The goal is a volume per atom of 11.76 Å³ for SrO (rock salt), within 0.20 Å³. We change the share of Sr replaced by Mg and calculate the volume per atom with PBEsol, using Quantum ESPRESSO. Pick the setting from this list: 0, 25, 50 and 75 %. Other values cannot be run.

At 25 %, the first run gives 15.42 Å³. Too high. With only one run, the direction is unknown. So we try 0 % next and get 16.80 Å³. A straight line through the last two points crosses the target near 91 %. The closest setting we can run is 75 %. It gives 11.87 Å³. That meets the target of 11.76 Å³. No more runs are needed.

The table below lists all runs in the order in which they were made.

```
share replaced (%)	volume per atom (Å³)
25	15.42
0	16.80
75	11.87
```